For H8C14N (C2/c), we look for the pressure that brings the band gap to 2.58 eV, within 0.03 eV. The runs are done with RS-DDH in VASP. All calculations start from structures that had been relaxed with rVV10. Runs can only be done at 0, 1.5, 3, 4.5 and 6 GPa. Nothing in between is available.

At 0 GPa, the first calculation yields 2.89 eV. With the first run at an extreme setting giving too high a value, there was only one way to go, and 3 GPa was run next, giving 2.57 eV. This meets the tolerance, which ends the search after two runs. Between the runs, interpolation gives about 2.91 GPa as the point of exactly 2.58 eV.